Which of 12 crystals of four elements has a Young's modulus of 84.49 GPa, within 7.00 GPa? Candidates are calculated one at a time with SevenNet-l3i5+D3(BJ) in SevenNet.

Previous calculations give these formation energies for the candidates.

```
candidate           formation energy (eV/atom)
MgCdGe2O6 (R3)                          -1.853
ScAlCu2O4 (C2/m)                        -2.194
Zn2Cd5HgSe8 (P3m1)                      -0.510
Ca4Hf3SnO12 (P-1)                       -3.223
Ba3SrCl4F4 (I4mm)                       -3.421
GaIn3Te2Se2 (P3m1)                      -0.347
Y2HfTiO7 (Cm)                           -3.442
MgCdH4O4 (C2/m)                         -1.413
Ti2SiGeO8 (I-4m2)                       -2.542
K2AgAuO4 (P-1)                          -0.689
ZrHfSn2O8 (C222)                        -2.536
W3MoSe2S6 (Cm)                          -0.883
```

For crystals of four elements, past results show a higher formation energy usually together with a lower Young's modulus. Candidates are picked accordingly.

For Ti2SiGeO8, the first candidate, the calculated Young's modulus is 217.62 GPa. Too high. Next is GaIn3Te2Se2, which has a higher formation energy (-0.347 eV/atom), giving 21.96 GPa. The linear estimate from the last two results is a formation energy of about -1.048 eV/atom. Of the crystals left, W3MoSe2S6, at -0.883 eV/atom, is nearest, and it gives 76.43 GPa. With the value too low, MgCdGe2O6 comes next for its lower formation energy of -1.853 eV/atom, and it gives 182.87 GPa. With the value too high, MgCdH4O4 comes next for its higher formation energy of -1.413 eV/atom, and it gives 82.94 GPa. That meets the target: MgCdH4O4 comes out at 82.94 GPa. Total: five runs.